This report covers a search for the pressure that gives CuBSe2 (I-42d) a band gap of 1.14 eV within 0.01 eV, based on AM05 calculations in VASP 6.6.1. The geometries were taken from a previous relaxation with HSE06. Calculations are restricted to the settings 0, 3, 6 and 12 GPa.

Run 1 at 0 GPa: 1.40 eV. With 3 GPa, the next run gives 1.33 eV. This follows from the first run, which used the outermost setting and returned a value that was too high, so only one side of the range was left to search.

A straight line through the last two runs reaches the target at about 11.1 GPa. The nearest available setting, 12 GPa, gives 1.14 eV. This is within tolerance of the target, and the search ends.

All runs from this section are given below in order of execution.

| pressure (GPa) | band gap (eV) |
|---|---|
| 0 | 1.40 |
| 3 | 1.33 |
| 12 | 1.14 |